This search aims to find the biaxial strain in the (010) plane at which ReMo3S8 (Pmm2) attains a density of 6.05 g/cm³, to within 0.02 g/cm³, using PBE+D3(BJ) calculations in VASP 6.6.1. Runs were possible at -4.5, -3, -1.5 and 0 % and at no other settings, which limits the question to these points.

At 0 %, the initial run gives 5.90 g/cm³. The value so far was too low. Because stretching a crystal usually lowers its density, the next run used -1.5 %, which gave 6.04 g/cm³. That is close enough to the target of 6.05 g/cm³, and the search is complete after two runs.